CaF2 (Pnma): the ionisation energy as a function of the thickness of a film with (010) faces

The aim is to find the thickness of a film with (010) faces at which CaF2 (Pnma) has an ionisation energy of 9.665 eV, to within 0.090 eV. Each run uses r2SCAN in the unnamed plane-wave code. The accessible settings are limited to 3.6, 5.3, 7.1 and 8.9 Å.

The first run, at 8.9 Å, gives 7.957 eV. A value too low at the extreme setting leaves settings on one side only. Of these, 7.1 Å comes next. Its result is 8.175 eV. The last step went the right way but not far enough. The next run, at 3.6 Å, gives 9.694 eV. The search ends here, after three runs. The result is within the tolerance.